For Mo4Te3Se4S (P3m1), which biaxial strain in the (0001) plane gives a mean nearest-neighbour distance of 2.5712 Å? Within 0.0010 Å is close enough. Calculations with PBE+D3(BJ) in the unnamed plane-wave code will tell. Calculations can be run at 0, +1, +2 and +3 %, and at no other setting.

To begin, we take +3 %. This yields 2.5795 Å.

So far the value is too high. Since stretching a crystal usually moves its atoms apart, the search moves to +2 %. The result is 2.5719 Å.

This meets the target of 2.5712 Å. We stop here.